**Which of the crystals of space group C222 that contain silicon has the wanted density: work so far**

Using PBE in Quantum ESPRESSO, we calculate the density of 14 crystals of space group C222 that contain silicon one at a time until we find one at 5.76 g/cm³, within 0.20 g/cm³.

The mean atomic mass is already known for each candidate and is listed in the table below.

| candidate | mean atomic mass (u) |
|---|---|
| TiSi2O6 | 22 |
| W2MoSi6 | 70 |
| ZrTi3Si8 | 38 |
| Si2GeO6 | 25 |
| Hf3TiSi8 | 67 |
| Si2Ge3Pb | 80 |
| HfTi3Si8 | 46 |
| Ta2NbSi6 | 69 |
| TiTa2Si6 | 64 |
| Ti2NbSi6 | 40 |
| NbV2Si6 | 40 |
| HfTa2Si6 | 79 |
| TiTaV2Si8 | 46 |
| ZrTa2Si6 | 69 |

We let earlier results guide the search. For crystals of space group C222 that contain silicon, those with a higher mean atomic mass have mostly shown a higher density.

A first run for TiTa2Si6 yields 7.36 g/cm³.

The target lies lower, so we went to a crystal with a lower mean atomic mass: TiTaV2Si8, at 46 u, which gives 5.64 g/cm³.

With this value inside the tolerance, the search is complete and this crystal is the answer.